One at a time, 10 crystals that contain titanium are calculated with SevenNet-0 in SevenNet 0.13.0 until one has a Young's modulus of 62.69 GPa, within 8.00 GPa.

From earlier calculations, the candidates have the following values of volume per atom.

```
candidate           volume per atom (Å³)
Ti2NbN3 (P-3m1)                     10.1
Ba3Ti2SnO9 (P-3m1)                  13.6
K2TiWO6 (P4/mmm)                    12.6
HfTiPb2O6 (P4mm)                    13.9
TiWSi4 (Amm2)                       14.1
TiNb3Ru4 (P4/mmm)                   15.8
TiTaNbAl9 (Fmm2)                    16.0
TiAg3 (Cu3Au type)                  17.6
HfTi2N3 (R32)                       10.6
TiW2CN2 (P-6m2)                     10.3
```

Among crystals that contain titanium, a larger volume per atom has mostly gone with a lower Young's modulus in earlier results. The search uses this as a guide, within crystals that contain titanium.

First candidate: HfTi2N3. It gives 319.32 GPa. Above the target, so the search moves to a larger volume per atom. TiTaNbAl9, with 16.0 Å³, gives 73.10 GPa. Too high. The next candidate should have a larger volume per atom, so TiAg3 (17.6 Å³) is tried. It gives 59.30 GPa. This crystal is the one sought. The search is complete after three runs.